The search covers 16 crystals that contain niobium. The target is a density of states near the Fermi level of 0.466 states/eV per atom with a tolerance of 0.040 states/eV per atom, and each candidate is calculated singly with r2SCAN in GPAW 26.7.0. Earlier calculations give the mean nearest-neighbour distance of each candidate. The values are listed below.

| candidate | structure | mean nearest-neighbour distance (Å) |
|---|---|---|
| TiNbAlC | P-6m2 | 2.3270 |
| TaNbMo2P4 | Pmm2 | 2.4876 |
| NbMoAs4 | Cm | 2.5877 |
| Nb2Cd3As4 | P-43m | 2.5812 |
| Nb6AlSn | Pm-3 | 2.6304 |
| NbAlRhRu | P4mm | 2.6193 |
| NbSe | Pm-3m | 2.5176 |
| TaNbRu6 | P4/mmm | 2.7386 |
| NbC | zinc blende | 2.0886 |
| NbW2Si4Ge2 | C2/m | 2.6280 |
| TaNb3C4 | Pm-3m | 2.2366 |
| Zr2TaNbN4 | Pmm2 | 2.2217 |
| Ta3Nb3Al2 | Pmm2 | 2.6262 |
| ZrNbRe2 | C2/m | 2.7715 |
| Nb3MoN4 | Pmm2 | 2.2064 |
| NbPt | Pmma | 2.7870 |

Among crystals that contain niobium, the mean nearest-neighbour distance and the density of states near the Fermi level mostly rise together, according to earlier results. The search uses this relation.

The first candidate is ZrNbRe2. Its density of states near the Fermi level comes out as 0.522 states/eV per atom. Since the result is too high, a candidate with a smaller mean nearest-neighbour distance is chosen. TaNbRu6 has a mean nearest-neighbour distance of 2.7386 Å and gives 1.104 states/eV per atom. The rule of thumb fails for TaNbRu6, whose result lies further from the target. Other factors besides the mean nearest-neighbour distance must play a role. The search proceeds. Since the result is too high, a candidate with a smaller mean nearest-neighbour distance is chosen. TiNbAlC has a mean nearest-neighbour distance of 2.3270 Å and gives 0.328 states/eV per atom. This result is too low. A crystal with a larger mean nearest-neighbour distance is taken next. This is TaNbMo2P4, with a mean nearest-neighbour distance of 2.4876 Å, and it gives 0.357 states/eV per atom. The value falls short of the target, so the search moves to a larger mean nearest-neighbour distance. The next candidate, NbMoAs4, has 2.5877 Å. It yields 0.466 states/eV per atom. With this result the sought crystal is found. The search is complete.